We want to know the pressure at which AlRh (CsCl type) has an elastic constant C12 of 169.7 GPa, to within 1.0 GPa. The runs below were done with PBEsol in VASP 6.6.1. Calculations are available only at the following settings: 0, 1.5, 3 and 6 GPa.

A first calculation at 0 GPa yields 162.4 GPa. The first run was made at an extreme setting, and the result was below the target. Only one side of the range is left to try. With 3 GPa the value is 173.1 GPa.

A straight line through the two latest points meets the target at roughly 2.0 GPa, so the next run is at the nearest available setting, 1.5 GPa. It yields 167.7 GPa. No setting reaches the target. The neighbouring settings 1.5 GPa and 3 GPa give results on either side of 169.7 GPa, but neither is within the tolerance. The closer one is 1.5 GPa, with 167.7 GPa. A straight line between the two results reaches 169.7 GPa at about 2.1 GPa.